The question addressed is at which biaxial strain in the (001) plane the volume per atom of NbVN2 (Pmm2) comes to 9.77 Å³, within 0.02 Å³. It is answered with PBEsol calculations in the unnamed plane-wave code. Only the settings 0, +0.75, +1.5 and +2.25 % are available for runs.

The search is started at 0 %, where 9.55 Å³ is obtained. Because stretching a crystal usually gives it more volume, and the value so far is too low, the search was moved to +0.75 %. A value of 9.65 Å³ was found. By linear estimate, the target should be reached at about +1.65 %. The next run is therefore made at +1.5 %, which gives 9.76 Å³. The target of 9.77 Å³ is thereby met within the tolerance. No further runs are needed.

The runs are summarized in the following table in order of execution.

| strain (%) | volume per atom (Å³) |
|---|---|
| 0 | 9.55 |
| 0.75 | 9.65 |
| 1.5 | 9.76 |